# Setting the band gap of ZrGeO4 (I4_1/a) through adjustment of the biaxial strain in the (110) plane

For ZrGeO4 (I4_1/a), the biaxial strain in the (110) plane is sought at which the band gap equals 3.905 eV within 0.003 eV. The search uses PBEsol as implemented in GPAW 26.7.0. The set of permitted settings is limited to -1.2, 0, +1.2 and +2.4 %, and any run must use one of these.

A first calculation at +1.2 % returns 3.801 eV. Too low so far. A second run, needed to establish the direction, is made at +2.4 % and returns 3.693 eV. The last two points, joined by a straight line, meet the target at around 0.0 %. Taking the nearest available setting, 0 %, the result is 3.897 eV. Still short of the target, though heading the right way, so the next run goes on to −1.2 %. The result is 3.904 eV. With this the target of 3.905 eV is met to within tolerance, and no further runs are needed.